### The formation energy of crystals that contain lead and a search for a target value

The task is to find which of 13 crystals that contain lead comes to a formation energy of -1.44 eV/atom, allowing 0.10 eV/atom. The candidates are calculated with PBE in VASP, one at a time. From previous calculations, the mean nearest-neighbour distance is known for all of the candidates. These values are collected in the table.

```
candidate             mean nearest-neighbour distance (Å)
Mg3SnPb2Se6 (C2/m)                                   2.86
SnPbCl4 (R-3m)                                       3.02
Ti2Pb2P3Cl3 (P-6m2)                                  2.64
TiPbSeO2 (P4/mmm)                                    2.30
Pb3TeSeS (Cm)                                        2.98
ZnPb2S3 (I4/mmm)                                     2.50
Sr2ZrPbO6 (P4/mbm)                                   2.22
GeSnPb8 (R3m)                                        2.95
SrMgNb2Pb2O9 (P-3m1)                                 2.13
LaAgPbSb (P4/nmm)                                    3.14
HfPbO3 (I4/m)                                        2.03
LaNbAlPbO6 (F-43m)                                   2.10
MgPb (P4/mmm)                                        3.25
```

For crystals that contain lead, previous calculations suggest that a larger mean nearest-neighbour distance usually goes together with a higher formation energy. The search made use of this trend.

The search starts with ZnPb2S3, which gives -0.47 eV/atom. The value is too high. The next choice is therefore LaNbAlPbO6, which has a smaller mean nearest-neighbour distance of 2.10 Å, and its result is -2.57 eV/atom. A straight line through the two latest results points to a mean nearest-neighbour distance near 2.32 Å. The remaining candidate closest to this is TiPbSeO2 (2.30 Å). The calculation yields -1.60 eV/atom. Since no untried candidate has a mean nearest-neighbour distance between 2.30 Å and 2.50 Å, which is where the results and the search rule place the wanted crystal, the search ends without a result. TiPbSeO2 came closest, with -1.60 eV/atom.